Take CdPbTeS (P4/mmm). Which pressure gives it a density of 7.15 g/cm³, to within 0.03 g/cm³? We'll find out by running PBE in Quantum ESPRESSO. We can't pick any setting we like. We can run at 0, 0.5, 1 and 2 GPa, and only there.

First run: 0 GPa. Result: 6.95 g/cm³.

So far the value is too low. We know that pressure raises the density. So the next setting is 1 GPa. It gives 7.10 g/cm³.

Good direction. Not enough, though. We push on to 2 GPa and get 7.23 g/cm³.

No setting hits the target. 7.15 g/cm³ falls between the results of 1 GPa and 2 GPa, which are neighbours. Both miss the tolerance. 1 GPa comes closest, at 7.10 g/cm³. Drawing a line between them, we would hit the target near 1.38 GPa.